### Finding the strain along [100] under uniaxial stress that gives TiTaPb2O6 (P4/mmm) a chosen transverse strain

Using PBEsol in VASP 6.6.1, we look for the strain along [100] under uniaxial stress at which TiTaPb2O6 (P4/mmm) has a transverse strain of −0.13 %, give or take 0.03 %. In this workflow the setting can take the values -1, -0.5, +0.5 and +1 % and nothing in between.

At +1 %, the first calculation gives −0.25 %. So far the result is too low, and a crystal that is stretched in one direction usually shrinks across it. The search therefore moves to −0.5 %, on the side that corrects this, and obtains 0.13 %.

Fitting a straight line to the last two runs places the target at about +0.53 %. We take +0.5 %, the nearest available setting, which yields −0.12 %. That is close enough to −0.13 % to fall within the tolerance, and the search stops after three runs.